Finding the right pressure for a chosen elastic constant C44 in LiCu2Si (Heusler)

We look for the pressure that gives LiCu2Si (Heusler) an elastic constant C44 of 110 GPa, within 2 GPa. Each run is a PET-OMAD-S calculation in UPET 0.3.1. Runs were possible at a fixed set of settings only. These were 0, 5, 10, 15 and 20 GPa.

A first calculation at 0 GPa gives 96 GPa. The search began at an extreme setting. The result came out too low. Only settings on one side can raise it, so 10 GPa is next. The new value is 122 GPa.

A linear estimate from the last two results points to about 5.4 GPa. We run the closest setting, 5 GPa, and get 110 GPa. That is within the tolerance, and the search ends.